## Which of the crystals that contain silicon has the wanted band gap

Find which of 12 crystals that contain silicon has a band gap within 0.200 eV of 4.656 eV. Each candidate is calculated in turn, using r2SCAN in VASP.

We begin with the formation energy of each candidate, known from earlier calculations.

```
candidate	structure	formation energy (eV/atom)
GaSi	zinc blende	0.3237
Mg3Ti2ZnSi2O12	P1	-2.9819
Si3CN4	Pm	-0.5158
Na2MgSiO4	Pc	-2.7158
NiPt6IrSi8	Cm	-0.6911
ZrHf3Si4	Pc	-0.8858
Hf2SiSnO8	Pm	-3.0434
SiGe2	C2/c	0.0089
SiGeSn2O8	P2_1	-2.0635
ZrHfSiGeO8	P2	-3.1477
Si5Ge6Pb	P3m1	0.1254
SiSn3O8	P3m1	-1.7235
```

Among crystals that contain silicon, a higher formation energy has mostly gone with a smaller band gap in earlier results, and we use this to choose.

1. Candidate 1 is Si3CN4, with a band gap of 1.309 eV.
2. The value is too low. Moving to a lower formation energy, Mg3Ti2ZnSi2O12 (-2.9819 eV/atom) gives 3.843 eV.
3. Too low, so ZrHfSiGeO8 is tried next, with its lower formation energy of -3.1477 eV/atom. Result: 4.745 eV.

The result agrees with the target of 4.656 eV within the tolerance, so this is the crystal sought.